The aim is a minimum direct gap of 0.80 eV (tolerance 0.02 eV) for P (single layer), to be reached by adjusting the biaxial strain in its plane. All runs are carried out with SIESTA 5.4.2 at the vdW-DF-C09 level. Only the settings -1.6, -0.8, 0, +0.8 and +1.6 % can be used for runs.

At 0 %, a value of 0.71 eV is obtained.

This is too low. Since one run does not show which direction to take, a second run is made at +0.8 %, giving 0.80 eV.

With this result inside the tolerance, the search is complete after two runs.